## Finding the biaxial strain in the (010) plane that gives KY2AgO4 (C2/m) a chosen band gap

The aim is to find the biaxial strain in the (010) plane at which the band gap of KY2AgO4 (C2/m) reaches 3.744 eV, within 0.006 eV. Calculations with HSE06@PBE in GPAW 26.7.0 answer this. Structural relaxation preceded these calculations and was done with PBEsol. Only the settings -2.4, -1.6, -0.8 and 0 % are accessible in the calculations.

The first run, at 0 %, gives 3.635 eV. The first run was made at an extreme setting. Its result was too low. This left only the settings on one side as candidates. The next choice was -0.8 %, which gave 3.677 eV. Drawing a straight line through the last two points places the target near -2.08 %. At -2.4 %, the nearest setting, the result is 3.747 eV. The target was 3.744 eV, and this result lies within the tolerance. The search therefore ends.